This section determines the thickness of a film with (010) faces that brings the minimum direct gap of InAgS2 (Pna2_1) to 1.46 eV within 0.05 eV. The calculations use r2SCAN in VASP. The setting must come from the list 4.1, 8.2, 12.3 and 16.3 Å, as these are the only values at which a run is possible.

The search opens with a run at 4.1 Å. It yields 2.56 eV.

With the first run at the outermost setting and its value too high, all remaining settings lie on a single side. The calculation therefore continues with 12.3 Å, which yields 1.45 eV. The value falls within the tolerance, which concludes the search.